The task: among 13 crystals that contain copper, find a crystal with an elastic constant C12 of 129.5 GPa, within 5.0 GPa. UPET with PET-OMAD-S calculates one candidate after another.

The following table collects the volume per atom of the candidates, as earlier calculations give it.

```json
[
  {"candidate": "InCuTe2", "structure": "P3m1", "volume per atom (Å³)": 29.63},
  {"candidate": "Cu3Au3Sn5Bi", "structure": "P3m1", "volume per atom (Å³)": 20.78},
  {"candidate": "TlCu2S2", "structure": "I4/mmm", "volume per atom (Å³)": 18.29},
  {"candidate": "Co4CuPt3O8", "structure": "R-3m", "volume per atom (Å³)": 9.93},
  {"candidate": "CuBTe2", "structure": "I-42d", "volume per atom (Å³)": 21.30},
  {"candidate": "InCu3", "structure": "Cu3Au type", "volume per atom (Å³)": 13.64},
  {"candidate": "TaCu", "structure": "P4/mmm", "volume per atom (Å³)": 14.50},
  {"candidate": "Cu2Ir", "structure": "P-3m1", "volume per atom (Å³)": 12.51},
  {"candidate": "Cu2Au", "structure": "cubic Laves", "volume per atom (Å³)": 13.11},
  {"candidate": "Al6Cu2Ru", "structure": "I4/mmm", "volume per atom (Å³)": 15.99},
  {"candidate": "AlCuTe2", "structure": "I-42d", "volume per atom (Å³)": 26.98},
  {"candidate": "Ti2CuAg", "structure": "P4/mmm", "volume per atom (Å³)": 14.95},
  {"candidate": "Al3NiCu2", "structure": "P4/mmm", "volume per atom (Å³)": 12.46}
]
```

Earlier results for crystals that contain copper guide the search. In these crystals, the elastic constant C12 is mostly lower when the volume per atom is larger. A first calculation for AlCuTe2 yields 47.1 GPa. Too low, so we pick a crystal with a smaller volume per atom, namely Al6Cu2Ru at 15.99 Å³. It yields 78.6 GPa. Since the value is too low, we choose Co4CuPt3O8, with a smaller volume per atom of 9.93 Å³. The calculation gives 131.6 GPa. So the search ends here, with the crystal it looks for.